We search 12 crystals that contain nickel for a density of 8.3 g/cm³, within 0.1 g/cm³, calculating one candidate at a time with r2SCAN in the unnamed plane-wave code. The table below gives the known mean atomic mass of every candidate.

| candidate | structure | mean atomic mass (u) |
|---|---|---|
| Ni2Si | Pnma | 48.49 |
| AlNi3 | Cu3Au type | 50.77 |
| AlNi2 | P-3m1 | 48.12 |
| Ni2Si | P6_3/mmc | 48.49 |
| NiBi | NiAs type | 133.84 |
| AlNi2 | P6/mmm | 48.12 |
| NiO2 | R-3m | 30.23 |
| Ni3Si | Fm-3m | 51.04 |
| NiO2 | P6_3/mmc | 30.23 |
| NiGe | Fd-3m | 65.66 |
| CeNi | rock salt | 99.41 |
| NiSi | Pmmn | 43.39 |

Among crystals that contain nickel, a higher mean atomic mass has mostly gone with a higher density in earlier results, and the search uses this.

The calculation for AlNi2 (P-3m1), the first candidate, gives 7.1 g/cm³.

This is too low, so a crystal with a higher mean atomic mass is next: NiGe, with 65.66 u. It gives 8.3 g/cm³.

The search ends with NiGe: its value of 8.3 g/cm³ meets the target.